For AlCuO2 (P6_3/mmc), which biaxial strain in the (11-20) plane brings the mean nearest-neighbour distance to 1.8052 Å? We accept a result within 0.0030 Å. Calculations are done with PBEsol, using the unnamed plane-wave code. Only -3.6, -2.4, -1.2 and 0 % can be used as settings.

The search begins at 0 %, where the value is 1.8654 Å. The value so far is too high. Since stretching a crystal usually moves its atoms apart, the next setting is -1.2 %. It gives 1.8441 Å. Draw a straight line through the last two points. It hits the target near -3.4 %. The next run is at -3.6 % and gives 1.8038 Å. The tolerance is met, and no further run is needed.